# The thickness of a film with (10-11) faces at which CaSi2 (R-3m) attains a chosen density of states near the Fermi level

The aim here is to find the thickness of a film with (10-11) faces at which CaSi2 (R-3m) has a density of states near the Fermi level of 0.323 states/eV per atom to within 0.005 states/eV per atom. We address this with r2SCAN in VASP 6.6.1. Before the calculations reported here, each structure was relaxed with PBEsol. Runs are available at 9.7, 12.9, 16.1 and 19.4 Å and at no other settings.

At 19.4 Å, the starting point, the result is 0.309 states/eV per atom. Because the first run was already at a limit of the range and came out too low, the remaining choices all fall on one side. 12.9 Å was next in line and produced 0.387 states/eV per atom.

Between 12.9 Å and 19.4 Å the result passes the target. A run at 16.1 Å, within that range, gives 0.321 states/eV per atom. This is within the tolerance of the target value, so the search ends here after three runs.